At which strain along [010] under uniaxial stress does the band gap of Li2NbBiO6 (Amm2) come to 0.36 eV, to within 0.01 eV? This is answered here by PBE calculations using Quantum ESPRESSO 7.5. No settings other than -3, -1.5, 0, +1.5 and +3 % are available for runs.

The search is begun at -1.5 %, where 0.30 eV is found. The value is below the target, and the direction of change is not yet known, so +1.5 % is tried next. It gives 0.36 eV. The tolerance is met, and no further runs are needed. In all, two runs were made.